**Setting the lattice parameter a of AgIrW2 (Pmm2) by pressure**

At which pressure does the lattice parameter a of AgIrW2 (Pmm2) reach 2.747 Å, within 0.002 Å? Calculations with PBE in GPAW are used to find out. Runs can be done only at 0, 3, 6 and 12 GPa, and at no other settings.

At 0 GPa, the first result is 2.783 Å. 6 GPa comes next, because the value is too high and pressure usually shortens the lattice parameters. This run gives 2.763 Å.

Drawing a straight line through the last two results puts the target near 10.8 GPa. We run the nearest available setting, 12 GPa, and get 2.746 Å. This is close enough to 2.747 Å, and the search ends.